Finding the biaxial strain in the (100) plane that brings AlCuGeSe4 (I-4) to a chosen density

To find where the density of AlCuGeSe4 (I-4) comes to 4.765 g/cm³, within 0.009 g/cm³, we vary the biaxial strain in the (100) plane and calculate each setting with PET-MAD-S 1.6 in UPET 0.3.1. Each candidate setting must come from this list: -2, -1, 0, +1 and +2 %.

The first run, at −2 %, gives 4.943 g/cm³.

So far the result is too high, and physics points the way: stretching a crystal usually lowers its density. The search therefore tries 0 % and obtains 4.841 g/cm³.

The change moved the result toward the target but not all the way. A run at +1 % gives 4.793 g/cm³.

Drawing a straight line through the two latest points puts the target near +1.6 %. At +2 %, the nearest setting we can use, the value is 4.749 g/cm³.

The search ends without a match. Settings +1 % and +2 % sit next to each other and their results enclose the target of 4.765 g/cm³, but each falls outside the tolerance. The best available is +2 %, giving 4.749 g/cm³. Interpolating linearly between the two puts the target at roughly +1.6 %.